## Selection of a crystal by maximum zone-centre phonon frequency without LO shift among crystals that contain nitrogen

Which of 12 crystals that contain nitrogen has a maximum zone-centre phonon frequency without LO shift of 3069 cm⁻¹ within 100 cm⁻¹? Candidates are calculated one after the other with r2SCAN+D3(BJ) in the unnamed code.

The mean atomic mass of each candidate is already known and is listed below.

\begin{tabular}{lrr}
\hline
candidate & structure & mean atomic mass (u) \\
\hline
Zn2GeSnN4 & Pc & 47 \\
H6C14SN2OF2 & P-1 & 11 \\
YScInN3 & P3m1 & 48 \\
Y3Sc4InN8 & Pmmm & 42 \\
ZnSiN2 & P-6m2 & 30 \\
Sc2InN3 & P-3m1 & 41 \\
Au2C2SN2O & Pm & 62 \\
GaInN2 & R-3m & 53 \\
BN & zinc blende & 12 \\
H9C12S2NO & P2\_1/c & 10 \\
InAlN2 & P3m1 & 42 \\
SiGeSnN4 & P2\_1/m & 39 \\
\hline
\end{tabular}

Among crystals that contain nitrogen, a higher mean atomic mass has mostly been found together with a lower maximum zone-centre phonon frequency without LO shift in earlier results. This trend is used to select candidates.

The first candidate is GaInN2. Its maximum zone-centre phonon frequency without LO shift comes out as 602 cm⁻¹. Too low. Moving to a lower mean atomic mass, the next run is BN (mean atomic mass 12 u), with a result of 1052 cm⁻¹. Below target. Next is H9C12S2NO, with a lower mean atomic mass (10 u). Result: 3267 cm⁻¹. Since the value is above the target, H6C14SN2OF2 is chosen next for its higher mean atomic mass of 11 u. It yields 3209 cm⁻¹. Search status: closed, no match. Expected mean atomic mass of the wanted crystal: 11 u to 12 u, as inferred from the completed runs and the search rule. Untried candidates in this interval: none. Closest result: H6C14SN2OF2, with 3209 cm⁻¹.